The question was which of 12 crystals that contain sulfur has a shear modulus of 16.6 GPa, within 0.8 GPa. I calculated the shear modulus one candidate at a time with MACE-MPA-0 in MACE. For each candidate, the formation energy is known from previous calculations:

```
candidate         formation energy (eV/atom)
MnAgAsS3 (Cc)                          -0.27
Zr2TeSO2 (P2_1)                        -2.27
Hf2TeSO2 (P2_1)                        -2.31
Zn7SeS6 (Imm2)                         -0.80
Li6CS (P-6m2)                          -0.30
Cd4HgSe2S3 (R3m)                       -0.54
SnS2 (I-42d)                           -0.32
ZrHfV2S8 (P1)                          -0.99
MgHgSi2S6 (R3)                         -0.52
InCdSbS (R3m)                          -0.34
Cu4SeS3 (P3m1)                         -0.18
La2TeSO2 (Aem2)                        -2.63
```

For crystals that contain sulfur, previous results suggest that the formation energy and the shear modulus mostly move in opposite directions. Candidates with a higher formation energy should therefore have a lower shear modulus, and I chose on that basis. Starting with MgHgSi2S6, I got a shear modulus of 29.8 GPa. The value was above the target. Going to a higher formation energy meant MnAgAsS3, at -0.27 eV/atom, which gave 11.4 GPa. A straight line through the last two results puts the target at a formation energy of about -0.34 eV/atom. Of the candidates left, InCdSbS comes nearest (-0.34 eV/atom), and it gave 16.2 GPa. That matches the target of 16.6 GPa, so the search among the crystals ended here after three runs.